### Finding a crystal with a chosen Debye temperature among crystals that contain nitrogen

The task is to find, among 12 crystals that contain nitrogen, a crystal with a Debye temperature of 694.61 K to within 20.00 K. Each candidate is calculated in turn with PET-OMAD-S in UPET. For each candidate, the volume per atom has already been calculated, and these values are collected in the following table.

```
candidate    structure  volume per atom (Å³)
Hf3Nb2CN4         R-3m                  11.2
LuTi3N4          Pm-3m                  10.1
B2PN                Cm                   8.6
ZrHfMo4N6         P312                  10.4
Si3Ge3N8          R-3m                   9.1
Ga2In4As3N3         Cm                  19.5
Ti4CN3           Pm-3m                   9.4
Al2GaIn2N5       I-4m2                  12.5
VW2CN2            Amm2                   9.6
ZrHf2CN2          Imm2                  11.8
Zr3Hf3WN7         I4mm                  11.3
Ti2NbCN2          I4mm                   9.9
```

For crystals that contain nitrogen, earlier results indicate that the Debye temperature is mostly lower where the volume per atom is larger, and the search made use of this. The first candidate is B2PN, whose Debye temperature comes out as 1194.14 K. The value exceeds the target, so the next candidate has a larger volume per atom. This is ZrHf2CN2, with 11.8 Å³, and it gives 537.69 K. Following a linear estimate of about 11.0 Å³ for the volume per atom, we choose Hf3Nb2CN4, the closest remaining candidate at 11.2 Å³, and obtain 531.15 K. The result for Hf3Nb2CN4 moved away from the target, against the rule of thumb, so the volume per atom is not all that counts. The search continues. To raise the result, we choose a crystal with a smaller volume per atom, Si3Ge3N8 at 9.1 Å³, which gives 974.26 K. The straight line through the last two points reaches the target at a volume per atom near 10.4 Å³, and ZrHfMo4N6, whose volume per atom of 10.4 Å³ is closest among those left, yields 647.54 K. From the last two results, a linear estimate suggests a volume per atom of about 10.2 Å³. Among the remaining crystals, LuTi3N4 (10.1 Å³) lies nearest and gives 696.57 K. Its value matches the target of 694.61 K within the tolerance, so this crystal is the one the search was looking for.